Goal: among 15 crystals of space group P31m, find one whose density is 3.960 g/cm³ within 0.200 g/cm³. Method: PBE calculations in VASP, one candidate after another. For every candidate, the mean atomic mass is already known. It is listed in the table below.

```json
[
  {"candidate": "Al5GaP6", "mean atomic mass (u)": 32.54},
  {"candidate": "Al5GaAs6", "mean atomic mass (u)": 54.51},
  {"candidate": "ZnBe5Se6", "mean atomic mass (u)": 48.69},
  {"candidate": "Zn3S4", "mean atomic mass (u)": 46.34},
  {"candidate": "Li3F", "mean atomic mass (u)": 9.95},
  {"candidate": "Al2GaN3", "mean atomic mass (u)": 27.62},
  {"candidate": "Be3Se2O", "mean atomic mass (u)": 33.50},
  {"candidate": "Al5InAs6", "mean atomic mass (u)": 58.27},
  {"candidate": "Al2GaP3", "mean atomic mass (u)": 36.10},
  {"candidate": "Be5Te", "mean atomic mass (u)": 28.78},
  {"candidate": "Bi3Te2S", "mean atomic mass (u)": 152.37},
  {"candidate": "SbP3", "mean atomic mass (u)": 53.67},
  {"candidate": "SnTe3", "mean atomic mass (u)": 125.38},
  {"candidate": "ZnBe3Se", "mean atomic mass (u)": 34.28},
  {"candidate": "Be6S", "mean atomic mass (u)": 12.30}
]
```

Earlier results for crystals of space group P31m show that those with a higher mean atomic mass mostly have a higher density. This rule guides the choice of the next candidate.

The first candidate is Be6S. Its density comes out as 1.805 g/cm³. Too low. Following the rule of thumb, we pick Al5InAs6, with a higher mean atomic mass of 58.27 u. The result is 3.962 g/cm³. No further crystals need to be checked, because this result is within the tolerance. This crystal is the one that was looked for.